I need the pressure at which GaIn2Te2Se (Immm) has a lattice parameter a of 4.2532 Å, with a tolerance of 0.0040 Å. To find it I ran PET-OMat-S calculations in UPET at several settings. My runs are limited to 0, 1, 2 and 3 GPa.

My first setting was 3 GPa, which gives 4.1735 Å. The value so far is too low. Since pressure usually shortens the lattice parameters, I moved to 2 GPa, which gave 4.1962 Å. A linear estimate from the last two points puts the target near -0.5 GPa. I ran the closest setting, 0 GPa, and got 4.2535 Å. This is close enough to the target of 4.2532 Å, and the search ends after three runs.